Finding the pressure that gives Si3N4 (P6_3/m) a chosen band gap

The band gap of Si3N4 (P6_3/m) is to be brought to 5.850 eV, within 0.010 eV, by a suitable choice of pressure. The calculations use HSE06@PBE in GPAW. Structural relaxation had been done earlier, with PBEsol. Only the settings 0, 5, 10 and 20 GPa are available for runs.

The result of the first run, at 0 GPa, is 5.784 eV. A result below the target from the first run, made at an extreme setting, leaves only one side of the range to explore. The search therefore moves to 5 GPa, where the value is 5.853 eV.

Since this falls within the tolerance, the search is complete after two runs. By interpolation between the runs, the setting for exactly 5.850 eV is about 4.78 GPa.